### Finding the pressure that gives HfTi4N5 (Immm) the wanted volume per atom

At what pressure does the volume per atom of HfTi4N5 (Immm) come to 9.929 Å³ (within 0.010 Å³)? To find out, we ran PBE calculations in Quantum ESPRESSO. The available settings are 0, 2, 4 and 8 GPa, and no others can be run.

Starting at 0 GPa, we get 10.077 Å³. We know that pressure lowers the volume per atom. With the current value too high, that points toward 2 GPa, which comes out at 10.003 Å³. From a straight line through the last two points, the target should be at roughly 4.0 GPa. At 4 GPa, the nearest setting, we get 9.932 Å³. The target of 9.929 Å³ is met within the tolerance, and the search ends here.